### Biaxial strain in the (001) plane needed for a target band gap in SrO (rock salt)

Target: a band gap of 3.057 eV for SrO (rock salt), within 0.007 eV. Setting varied: biaxial strain in the (001) plane. Method: PBEsol in Elk 10.4.9. The data set covers 0, +0.75, +1.5 and +2.25 % and no other settings.

Run 1 is at 0 %. The result is 3.196 eV.

The first result, from an end setting, was too high. Settings on one side are all that is left. We try +1.5 % next. The result is 3.103 eV.

Drawing a straight line through the last two results puts the target near +2.24 %. The closest setting we can use is +2.25 %. The result is 3.058 eV.

That is within the tolerance. In total the search took three runs.